**Finding the biaxial strain in the (0001) plane at which TaN (NiAs type) reaches a target volume per atom**

We sought the biaxial strain in the (0001) plane at which the volume per atom of TaN (NiAs type) reaches 9.884 Å³, within 0.040 Å³, using PBEsol calculations in VASP. Only the settings -4.5, -3, -1.5 and 0 % are accessible in the present set of runs.

Starting from -1.5 %, we obtain 10.367 Å³. At this stage the result was too high. It is known that stretching a crystal usually gives it more volume, so -4.5 % was chosen next, giving 9.859 Å³. Since this result is within the tolerance, no further runs were needed. In total, the search took two runs.